Which of 11 crystals of two elements has a density of 11.47 g/cm³, within 0.40 g/cm³? The density is calculated with PBE in GPAW for one candidate at a time.

For all candidates, the mean atomic mass is known beforehand. It is listed below.

```
candidate           mean atomic mass (u)
HfTi (Cmmm)                        113.2
TiCd (P4/nmm)                       80.1
MnAs (Pnma)                         64.9
LiCl (CsCl type)                    21.2
TaAs (NiAs type)                   127.9
AgI (CsCl type)                    117.4
LiAs (NiAs type)                    40.9
ScPt (CsCl type)                   120.0
AlPd3 (Cu3Au type)                  86.6
LuPb2 (I4/mmm)                     196.5
NaCl (rock salt)                    29.2
```

The choice of candidates rests on earlier results for crystals of two elements: in these, a higher mean atomic mass usually comes with a higher density.

1. The search starts with NaCl, which gives 2.12 g/cm³.
2. To raise the value, a crystal with a higher mean atomic mass is needed. LuPb2, with 196.5 u, gives 11.38 g/cm³.

This crystal is therefore the one sought, and the search ends.